At what thickness of a film with (001) faces is the density of states near the Fermi level of FeCo (Imma) 0.669 states/eV per atom, to within 0.008 states/eV per atom? We find out with r2SCAN calculations in the unnamed plane-wave code. These calculations use structures relaxed earlier with PBEsol. Runs are possible only at 4, 7.9, 11.9 and 15.9 Å.

Starting at 11.9 Å, the calculation returns 0.519 states/eV per atom. The value lies below the target, and a single point gives no direction. We therefore try 7.9 Å and get 0.553 states/eV per atom. The direction is right, but the step is too short. At 4 Å, the value becomes 0.673 states/eV per atom. The value falls within the tolerance. No further run is needed.